Which of 12 films with (100) faces has a work function of 4.096 eV, within 0.100 eV? The work function is calculated for one candidate at a time with vdW-DF-C09 in SIESTA.

The table below gives the mean nearest-neighbour distance of each candidate, taken from earlier calculations.

```
candidate         crystal structure                     film  mean nearest-neighbour distance (Å)
ZrMoTe8(100)                   P422                   12.9 Å                                2.878
RuO2(100)                    rutile                    4.5 Å                                1.903
V5Se2O8(100)                      –  11 Å, Se at the surface                                1.922
GaSb(100)                         –  14 Å, Sb at the surface                                2.833
La3Al2Ga3In(100)                  –  13 Å, In at the surface                                2.863
V5S2O8(100)                       –   11 Å, S at the surface                                1.904
La3ZnAl2Ga3(100)                  –  13 Å, Zn at the surface                                2.829
BaNi2P2(100)                 I4/mmm                    5.9 Å                                2.423
Ga5Bi2Sb3(100)                    –  14 Å, Bi at the surface                                2.854
VO2(100)                          –   11 Å, O at the surface                                1.848
La3Al2Ga3Sn(100)                  –  13 Å, Sn at the surface                                2.862
Ni2Cu5(100)                    C2/m                    4.1 Å                                2.428
```

In films with (100) faces, mean nearest-neighbour distance and work function mostly move in opposite directions, according to earlier results. So a larger mean nearest-neighbour distance points to a smaller work function. This guides the choice.

The first candidate is La3Al2Ga3Sn(100). Its work function comes out at 3.058 eV. This is below the target. A candidate with a smaller mean nearest-neighbour distance is needed, and Ni2Cu5(100) (2.428 Å) is chosen. It gives 4.527 eV. The result lies above the target. Next is GaSb(100), with a larger mean nearest-neighbour distance of 2.833 Å. It gives 4.362 eV. Since this exceeds the target, the search moves to a larger mean nearest-neighbour distance. Ga5Bi2Sb3(100) has 2.854 Å and gives 4.160 eV. This crystal is the one sought. No further candidates need checking.